The question here is which of 10 crystals with the wurtzite structure has a lattice parameter c of 6.5920 Å, to within 0.0800 Å. I calculated the lattice parameter c of the candidates one after another with vdW-DF-cx, using VASP. I list below the mean atomic mass of each candidate, which is known in advance.

| candidate | mean atomic mass (u) |
|---|---|
| SiGe | 50 |
| MgS | 28 |
| AlSb | 74 |
| AlN | 20 |
| SiSn | 73 |
| BN | 12 |
| HfN | 96 |
| AlAs | 51 |
| MgSe | 52 |
| AlP | 29 |

I chose candidates using a trend seen in earlier results for crystals with the wurtzite structure: those with a higher mean atomic mass mostly also have a larger lattice parameter c.

1. My first calculation was for AlSb, giving 7.1860 Å.
2. Since the result is above the target, the next candidate was MgSe, with a lower mean atomic mass of 52 u. This gave 6.8144 Å.
3. A straight line through the last two results puts the target at a mean atomic mass of about 39 u. Of the remaining candidates, AlP comes closest, at 29 u, and it gave 6.3578 Å.
4. A linear estimate from the last two results places the target near a mean atomic mass of 41 u. The nearest remaining candidate is SiGe, with 50 u, which gave 6.4968 Å.
5. That is too low. Moving to a higher mean atomic mass, I calculated AlAs, whose mean atomic mass is 51 u, and found 6.6114 Å.

This matches the target of 6.5920 Å within the tolerance, so the search ended here after five runs.